Screening crystals of four elements for a wanted minimum direct gap

Which of these 12 crystals of four elements has a minimum direct gap of 1.609 eV, give or take 0.100 eV? We go through them one by one, computing the minimum direct gap with AM05 in SIESTA 5.4.2. Each candidate's formation energy is already known from earlier calculations, and the table below lists them:

| candidate | formation energy (eV/atom) |
|---|---|
| ZrTiPb2O6 (P4/mmm) | −2.407 |
| CsLiCrO4 (F-43m) | −2.215 |
| HfSi2GeO8 (Cmm2) | −2.478 |
| KLaZr2O6 (Amm2) | −3.257 |
| Sr2TiSnO6 (Fm-3m) | −2.761 |
| Ba2ScTaO6 (P4/mmm) | −3.356 |
| Cs2PNO6 (Pm) | −1.602 |
| NbSn2BiO6 (Amm2) | −1.632 |
| BeCd3Te2Se2 (P3m1) | −0.307 |
| Cd2GeSnO6 (R3) | −1.361 |
| In2CdSiO6 (R-3) | −1.694 |
| Cu4SiGeS6 (P1) | −0.408 |

For crystals of four elements, earlier results show that the formation energy and the minimum direct gap mostly move in opposite directions, with a higher formation energy going along with a smaller minimum direct gap, and that guides the search. We start with Cu4SiGeS6, and its minimum direct gap comes out as 0.484 eV. Since that is too low, Cd2GeSnO6, with a lower formation energy of −1.361 eV/atom, is next. Result: 0.556 eV. The value is too low. The next choice is therefore ZrTiPb2O6, which has a lower formation energy of −2.407 eV/atom, and its result is 1.670 eV. That matches the target of 1.609 eV, so this is the crystal the search was after.